At which pressure does Ba4Ti3O10 (Cmce) attain a lattice parameter a of 5.5963 Å, within 0.0050 Å? The question was addressed by a series of r2SCAN calculations in VASP 6.6.1. Of all conceivable settings, runs are possible only at 0, 3, 6 and 9 GPa.

The first setting tested was 9 GPa, giving 5.5665 Å.

It is known that pressure usually shortens the lattice parameters. Because the current value is too low, 6 GPa was chosen next, and it yielded 5.5960 Å.

The required value of 5.5963 Å is reproduced within the tolerance. No further settings were tried.